We search 8 crystals of space group Pm for one with a density of 10.26 g/cm³, allowing 0.30 g/cm³ either way. Each candidate is calculated on its own, with PW91 in SIESTA. The mean atomic mass is already known for every candidate. Here it is:

```
candidate      mean atomic mass (u)
ZnCdHg2S4                        88
Pd3PtSi2Ge2                      89
Li2Sb2SeS3                       54
Cs2SnPbBr3Cl3                    94
CoNi2IrSi4                       60
PtIr3Si2Ge2                     122
ScAl2BN4                         21
Co2Ni2Si3Ge                      49
```

Earlier results tell us something useful about crystals of space group Pm: when the mean atomic mass is higher, the density is mostly higher as well. This guides which candidate we pick.

For Li2Sb2SeS3, the first one we try, the density is 3.91 g/cm³. We are below the target, which points to a higher mean atomic mass. The next candidate is PtIr3Si2Ge2, with a mean atomic mass of 122 u, and it gives 12.91 g/cm³. With a straight line through the last two results, the target should be at a mean atomic mass of about 102 u. Nearest to that among the rest is Cs2SnPbBr3Cl3, at 94 u, which gives 4.22 g/cm³. This search ends without finding the crystal we wanted. According to the results so far and the rule we used to choose candidates, its mean atomic mass should lie between 94 u and 122 u. None of the untried candidates has a mean atomic mass in that range. Over all three runs, the closest result was the one for PtIr3Si2Ge2, at 12.91 g/cm³.